## Data for crystals of space group Pmmm: locating a given mean nearest-neighbour distance

Calculations with PBEsol in VASP are used to find, among 9 crystals of space group Pmmm, one whose mean nearest-neighbour distance is 2.68 Å within 0.02 Å. Candidates are taken one at a time. Each candidate is listed below together with its mean atomic mass, which is already known.

```
candidate,mean atomic mass (u)
CaCuSeO,49.6
RhIr,147.6
ZrNbB4,37.9
CoIrRuW,134.0
BaMgHfTiO6,48.4
Co3Ag,71.2
Mn2FeNi12Pt,66.6
TaNb2WO8,56.5
Sc3AlN4,27.2
```

Among crystals of space group Pmmm, a higher mean atomic mass has mostly gone with a larger mean nearest-neighbour distance in earlier results, and the choice of candidates is guided by this. First, Mn2FeNi12Pt is calculated, giving a mean nearest-neighbour distance of 2.47 Å. Too low, so the search moves to a higher mean atomic mass. Co3Ag, at 71.2 u, yields 2.40 Å. This goes against the rule of thumb: Co3Ag lies further from the target, showing that mean atomic mass is not the whole story. The search goes on. Since the result falls short of the target, CoIrRuW is chosen next for its higher mean atomic mass of 134.0 u. Its value is 2.63 Å. The value is too low. A crystal with a higher mean atomic mass is taken next, RhIr (147.6 u), and gives 2.68 Å. This crystal matches the target within the tolerance and is the one sought.